### Setting share of Ga replaced by Al so that Ga3Tl3TeSe5 (Cm) has the wanted band gap

We look for the share of Ga replaced by Al that brings the band gap of Ga3Tl3TeSe5 (Cm) to 1.08 eV, within 0.03 eV, calculating each setting with r2SCAN+D4 in the unnamed code. We can only run the calculations at 0, 33.3, 66.7 and 100 %.

First setting: 100 %. Result: 1.18 eV. The value from the first run, made at the extreme setting, is too high. With only one direction left, we take 33.3 % next. The result is 0.69 eV. Between 33.3 % and 100 % the value crosses the target, so we place the next run at 66.7 %. The result is 1.02 eV. We end the search without a match. The neighbouring settings 66.7 % and 100 % bracket the target of 1.08 eV, yet both miss the tolerance. 66.7 % comes closest, giving 1.02 eV, and a linear estimate puts the target at about 79 %.